Calculations with MACE-MPA-0 in MACE 0.3.16 are used to locate the biaxial strain in the (100) plane at which the in-plane stress of Ti3TaSi4 (Pmmm) reaches 4.284 GPa to within 0.400 GPa. Runs are limited to -2.4, -1.2, +1.2 and +2.4 %, and no intermediate settings are available.

At -2.4 %, the starting point, the result is -3.893 GPa. So far the value is too low. It is known that more stretching needs more tensile stress. The search therefore moves to +1.2 %, which gives 2.105 GPa. A linear estimate from the last two results places the target near +2.5 %. We therefore run at +2.4 %, the closest available setting, and obtain 4.126 GPa. This agrees with the target of 4.284 GPa within the tolerance, and the search ends after three runs.